# Crystals that contain silicon: selection by density

Objective: a density of 8.16 g/cm³ ± 0.40 g/cm³ among 15 crystals that contain silicon. Method: r2SCAN+rVV10 in the unnamed plane-wave code, one candidate per run. Candidates and their known mean atomic masses:

| candidate | mean atomic mass (u) |
|---|---|
| PdPtSi2 (Pmc2_1) | 89.4 |
| CoIr2Si6 (Immm) | 68.0 |
| NbSi5C6 (P3m1) | 25.4 |
| Ni3W2Si (P6_3/mmc) | 95.3 |
| Si3SnO8 (P3m1) | 27.6 |
| Co4SiGe3 (Cm) | 60.2 |
| CuPdSi4 (R-3m) | 47.1 |
| TiTaSi (P-62m) | 85.6 |
| CdSiO3 (R-3) | 37.7 |
| SiGe3 (P-4m2) | 61.5 |
| TiSiS4 (P-4m2) | 34.0 |
| NbSi2 (I4/mmm) | 49.7 |
| TiCo2Mo2Si3 (Cmcm) | 55.2 |
| NbMoSi3C5 (Cm) | 33.3 |
| Pt2Ru2SiGe (R3m) | 115.5 |

Earlier results for crystals that contain silicon show that those with a higher mean atomic mass mostly have a higher density. This guides the choice of candidates.

The first candidate is TiCo2Mo2Si3. Its density comes out as 7.11 g/cm³. The result is too low. SiGe3, with a higher mean atomic mass (61.5 u), follows and gives 4.67 g/cm³. Against the rule of thumb, the result for SiGe3 increased the distance to the target. Mean atomic mass does not account for everything, so further candidates are calculated. Since the result is below target, PdPtSi2 is chosen for its higher mean atomic mass of 89.4 u. It gives 10.03 g/cm³. Linear estimate from the last two points: mean atomic mass about 79.7 u. The closest remaining candidate is TiTaSi, at 85.6 u, which yields 9.15 g/cm³. The result is too high. CoIr2Si6, with a lower mean atomic mass (68.0 u), follows and gives 7.97 g/cm³. The search ends here with this crystal. Total: five runs.